For CaCeZr2O7 (Imma), the biaxial strain in the (100) plane is sought at which the minimum direct gap equals 1.12 eV, within 0.01 eV. Calculations with PBE, carried out in VASP, provide the answer. Only the settings -1.5, 0, +1.5 and +3 % are accessible to calculation.

The search begins at +3 %, where the value obtained is 0.96 eV. The next run uses +1.5 % and gives 1.04 eV. It was chosen because the first run, at a setting at one end of the range, had given a value that was too low, which left only settings on one side.

Drawing a straight line through the two most recent results, one expects the target at roughly 0.0 %. At 0 %, the nearest setting to this, the value is 1.12 eV. It agrees with the target of 1.12 eV within the tolerance, which concludes the search.